The aim is to find the share of Hg replaced by Mg giving HgTe (zinc blende) a lattice parameter a of 6.3965 Å, accurate to 0.0040 Å. Each run is an LDA calculation in VASP 6.6.1. Any answer must be taken from the settings that can actually be run, which are 0, 25, 50, 75 and 100 %.

Starting at 0 %, the result is 6.4534 Å. The first run used the setting at one end of the range, and its value came out too high. That leaves only the settings on one side, so 25 % is tried next. It gives 6.4369 Å. A linear estimate from the last two runs gives about 86 %. The nearest setting we can use is 75 %, and it yields 6.3982 Å. That is close enough to the target of 6.3965 Å, and the search stops after three runs.